Which thickness of a hydrogen-capped film with (110) faces gives SiC (zinc blende) the ionisation energy we want?

Here the task is to tune the thickness of a hydrogen-capped film with (110) faces until the ionisation energy of SiC (zinc blende) is 5.329 eV, within 0.004 eV. The runs are done with MS2 in GPAW. The available runs cover 6.2, 7.8, 9.3 and 10.9 Å, and no other settings.

We start at 6.2 Å and get 5.396 eV. With 7.8 Å, the next run gives 5.351 eV. This is the only direction left, because the first run used the last setting at one end of the range and its value was too high. That moved toward the target, but not far enough. The next run is further on, at 9.3 Å, and gives 5.331 eV. This lies within the tolerance of the target, so no further runs are needed.